### Finding the share of S replaced by Se that gives MgS (rock salt) a chosen density

For MgS (rock salt), the density should reach 3.9 g/cm³, give or take 0.1 g/cm³. The setting varied is the share of S replaced by Se, and each run uses PBEsol in VASP. Runs are available only at the following settings: 0, 50, 75 and 100 %.

The first calculation is done at 50 % and comes out at 3.5 g/cm³. The result falls short of the target. A second run at 100 % is needed to see which way to go, and it gives 4.2 g/cm³.

A linear estimate from the last two runs points to about 79 %. The run is made at 75 %, the nearest available setting, and yields 3.9 g/cm³. This result is close enough to the target of 3.9 g/cm³, and the search stops after three runs.